The minimum direct gap of ZnS (zinc blende) as a function of biaxial strain in the (001) plane

The aim here is to find the biaxial strain in the (001) plane that gives ZnS (zinc blende) a minimum direct gap of 2.876 eV, within 0.001 eV. I ran the calculations with r2SCAN in Quantum ESPRESSO. I took the crystal structures as relaxed with LDA and did not relax them again. Runs can be done at -2, -1, 0, +1 and +2 % and at no other setting.

I started at -2 %, which gave 2.879 eV.

My first run used a setting at one end of the available range, and its value was already too high. That left only the settings on one side, so I ran -1 % next, which gave 2.876 eV. Since this lies within the tolerance, no further runs were needed. The search took two runs in total.